Runs with PBEsol in VASP determine at which biaxial strain in the (001) plane the minimum direct gap of LiAlO2 (P4_12_12) comes to 4.55 eV, within 0.01 eV. The settings open to calculation are -0.5, 0, +0.5 and +1 %, and no others.

Starting at 0 % gives 4.63 eV.

Too high. With one run the direction is unknown, so a second run is made at +1 %: 4.56 eV. This is within the tolerance. The search is complete after two runs.